For Ga2Fe3Co3C (P4mm), the biaxial strain in the (001) plane is to be found at which the density equals 8.148 g/cm³ within 0.004 g/cm³. To this end, a series of calculations is performed in VASP 6.6.1 with PBE. Runs were possible at -1, -0.5, 0, +0.5 and +1 % only, and the discussion below is confined to these settings.

The search begins at 0 %, where the result is 8.178 g/cm³. At +0.5 %, the calculation gives 8.157 g/cm³. This setting was selected because the preceding value was too high and because stretching a crystal usually lowers its density. Since the direction was correct but the step too small, the search proceeds further, to +1 %, where the value is 8.136 g/cm³. Although the target of 8.148 g/cm³ falls between the results obtained for +0.5 % and +1 %, which are neighbouring settings, neither result lies within the tolerance. Of the two, +0.5 % comes closest, giving 8.157 g/cm³. A straight line drawn between the two results would meet the target at roughly +0.71 %.